The question here is which of 13 crystals of three elements has a transverse speed of sound of 5.40 km/s, within 0.20 km/s. The transverse speed of sound is calculated one candidate at a time with PBEsol in VASP. Earlier calculations provide the mean nearest-neighbour distance for every candidate, as summarised below.

| candidate | mean nearest-neighbour distance (Å) |
|---|---|
| B2SeC (I-42d) | 1.768 |
| BaMg3S4 (Pm-3m) | 2.811 |
| In4N3Cl3 (Cm) | 2.214 |
| Mn2NiPt (P4/mmm) | 2.601 |
| CoNiRu2 (Pmmm) | 2.547 |
| SiGe3C4 (P-43m) | 1.928 |
| K2NiAs2 (Cmcm) | 2.710 |
| SrHCl (P4/nmm) | 2.655 |
| Hf3C2N (P-3m1) | 2.267 |
| Si5GeSn2 (P-42m) | 2.440 |
| Zr2AlB6 (R-3m) | 2.003 |
| Al4PN3 (Pm-3m) | 2.183 |
| HfNb2C3 (P-3m1) | 2.240 |

Since earlier results for crystals of three elements show that a larger mean nearest-neighbour distance mostly goes with a lower transverse speed of sound, the mean nearest-neighbour distance serves as a guide in this search. Starting with CoNiRu2, we obtain a transverse speed of sound of 3.68 km/s. The result lies below the target. We therefore move to a smaller mean nearest-neighbour distance and calculate In4N3Cl3 (2.214 Å), which yields 1.59 km/s. The result for In4N3Cl3 moved away from the target, against the rule of thumb. The mean nearest-neighbour distance is evidently not all that counts, and the search continues. To bring the value up, we go to a smaller mean nearest-neighbour distance. The candidate SiGe3C4, at 1.928 Å, gives 5.48 km/s. This crystal therefore meets the requirement, which completes the search.